Calculations with VASP 6.6.1, using HSE06, are employed to determine the number of layers at which the electron affinity of GeSe (Pnma) equals 3.46 eV to within 0.02 eV. All structures had been relaxed beforehand at the rev-vdW-DF2 level. Calculations are, however, available only at 1, 2, 3 and 5 layers, so the answer must be drawn from these settings alone.

The calculation at 5 layers returns 3.58 eV. 3 layers is taken next, because the first run, made at the outermost setting, returned a value that was too high and so left only one direction open. The value at 3 layers is 3.45 eV. With the target met to within the tolerance, nothing further is required.